Calculations with PBE in the unnamed code were used to find which of 10 films that contain tin has an electron affinity of 3.90 eV, within 0.07 eV. We calculated one candidate at a time. The following table reports, for each candidate, the mean nearest-neighbour distance obtained in earlier calculations.

```json
[
  {"candidate": "Si3GeSnC3(11-20)", "crystal structure": "P3m1", "film": "6.8 Å", "mean nearest-neighbour distance (Å)": 1.95},
  {"candidate": "Si3Ge4Sn2C(010)", "crystal structure": "Cm", "film": "3.9 Å", "mean nearest-neighbour distance (Å)": 2.23},
  {"candidate": "SnSiO4(100)", "crystal structure": "I-4", "film": "13.1 Å", "mean nearest-neighbour distance (Å)": 1.70},
  {"candidate": "SnPbTe2(010)", "crystal structure": "C2/m", "film": "11.5 Å", "mean nearest-neighbour distance (Å)": 3.10},
  {"candidate": "SiGeSnN4(010)", "crystal structure": "P2_1/m", "film": "7.9 Å", "mean nearest-neighbour distance (Å)": 1.79},
  {"candidate": "CdSn2O3(100)", "crystal structure": "C2/m", "film": "9.1 Å", "mean nearest-neighbour distance (Å)": 2.16},
  {"candidate": "Sn2SeS(11-20)", "crystal structure": "R-3m", "film": "8.4 Å", "mean nearest-neighbour distance (Å)": 2.70},
  {"candidate": "SnPbTeS(11-20)", "crystal structure": "R3m", "film": "11.0 Å", "mean nearest-neighbour distance (Å)": 2.77},
  {"candidate": "Sn4PbTe4Se(100)", "crystal structure": "I4mm", "film": "6.8 Å", "mean nearest-neighbour distance (Å)": 2.87},
  {"candidate": "HfSnO4(110)", "crystal structure": "I4_1/amd", "film": "9.6 Å", "mean nearest-neighbour distance (Å)": 2.00}
]
```

Earlier results for films that contain tin show that those with a larger mean nearest-neighbour distance mostly have a smaller electron affinity. This trend guides the choice of candidates.

HfSnO4(110) was calculated first and gave an electron affinity of 5.24 eV. The last result exceeded the target. We therefore moved to a larger mean nearest-neighbour distance and calculated SnPbTeS(11-20) (2.77 Å), obtaining 3.92 eV. It is therefore the crystal that was looked for. The search required two runs.